Selection of a crystal with a target band gap from crystals of space group P-43m that contain selenium

A band gap of 0.361 eV, within 0.080 eV, was sought among 11 crystals of space group P-43m that contain selenium by calculating one candidate at a time with PBE in FLEUR.

For all candidates, the mean atomic mass is known in advance, as listed below.

<table>
<tr><th>candidate</th><th>mean atomic mass (u)</th></tr>
<tr><td>Mg4Te3Se</td><td>69.87</td></tr>
<tr><td>Zn4Se3S</td><td>66.31</td></tr>
<tr><td>Cd4SeS3</td><td>78.10</td></tr>
<tr><td>Zn4SeS3</td><td>54.58</td></tr>
<tr><td>Cd4Se3S</td><td>89.83</td></tr>
<tr><td>Hg4Te3Se</td><td>158.02</td></tr>
<tr><td>Cd4Te3Se</td><td>113.93</td></tr>
<tr><td>VCu3Se4</td><td>69.68</td></tr>
<tr><td>Na3SrYSe4</td><td>62.38</td></tr>
<tr><td>Na3CaYSe4</td><td>57.09</td></tr>
<tr><td>NbCu3Se4</td><td>74.93</td></tr>
</table>

Among crystals of space group P-43m that contain selenium, a higher mean atomic mass has been found in earlier results to go mostly with a smaller band gap, and the choice of candidates was guided accordingly.

For Na3SrYSe4, the first candidate, the calculation gave 2.397 eV. Too high a result led to the choice of a crystal with a higher mean atomic mass, namely Hg4Te3Se (158.02 u), which yielded 0.000 eV. This result is too low, so a candidate with a lower mean atomic mass was taken next: Cd4Te3Se, with a mean atomic mass of 113.93 u. It gave 0.477 eV. The search for a crystal with a target of 0.361 eV ended without success. It was inferred from the results and from the guiding rule that the mean atomic mass of such a crystal should lie between 113.93 u and 158.02 u. No untried candidate was available in this range, and the closest result recorded was Cd4Te3Se's, at 0.477 eV.